The task is to find the biaxial strain in the (0001) plane that gives Ti2O (CdI2 type) a Fermi velocity of 3.68 ×10⁵ m/s. The result may differ from the target by 0.01 ×10⁵ m/s. Each run uses PBE in FLEUR. Before these calculations, the structures were relaxed with another method. That method was PBEsol. The available settings are limited to 0, +0.5, +1 and +1.5 %.

The first setting tried is 0 %. The calculation gives 3.73 ×10⁵ m/s.

With the starting setting at the edge of what is available and its result above the target, the search can only proceed in one direction. It moves to +0.5 %, where the calculation returns 3.68 ×10⁵ m/s. That meets the target of 3.68 ×10⁵ m/s. No further runs are needed.